Among 8 crystals that contain aluminium, find one with an effective hole mass of 0.194 mₑ to within 0.040 mₑ. Each candidate needs its own PBEsol calculation in SIESTA. We start from known values. Earlier calculations give the band gap listed here for each candidate.

```json
[
  {"candidate": "Al5BN6", "structure": "R3", "band gap (eV)": 4.4},
  {"candidate": "ScAlN2", "structure": "P4/mmm", "band gap (eV)": 0.6},
  {"candidate": "LuYAl2O6", "structure": "Imm2", "band gap (eV)": 4.4},
  {"candidate": "AlGa2SbAs2", "structure": "I-4m2", "band gap (eV)": 0.4},
  {"candidate": "Al3CuAs2Te2", "structure": "P-4m2", "band gap (eV)": 0.8},
  {"candidate": "LuTa2AlO8", "structure": "Immm", "band gap (eV)": 2.5},
  {"candidate": "TaAlO4", "structure": "I4_1md", "band gap (eV)": 2.4},
  {"candidate": "AlGaInN3", "structure": "Cm", "band gap (eV)": 1.3}
]
```

For crystals that contain aluminium, earlier results link band gap and effective hole mass. Where the band gap is larger, the effective hole mass is mostly larger too. That steers the search.

We begin with AlGaInN3. It gives 0.492 mₑ. This is above the target. Next comes AlGa2SbAs2, whose band gap is smaller: 0.4 eV. It gives 0.086 mₑ. A straight line through the last two results puts the target at a band gap of about 0.6 eV. Of the candidates left, ScAlN2 comes nearest, at 0.6 eV, and it gave 0.293 mₑ. Consider where the search has led. The rule we followed, together with the results, puts the band gap of the wanted crystal between 0.4 eV and 0.6 eV. We have no untried candidate in that range, so the search stops. Of all the results, that of ScAlN2 came nearest, at 0.293 mₑ.